Sought is the pressure at which PbSb2O6 (R-3m) has a lattice parameter c of 11.0908 Å, within 0.0060 Å. Calculations with r2SCAN in VASP 6.6.1 are used. Runs are restricted to 0, 1.5, 3 and 4.5 GPa, and no other settings can be used.

At 0 GPa, a value of 11.1266 Å is obtained. It is known that pressure usually shortens the lattice parameters. With the current value too high, 1.5 GPa was therefore chosen next, and 11.0877 Å was obtained. The target of 11.0908 Å is thus met within the tolerance, and the search is concluded after two runs.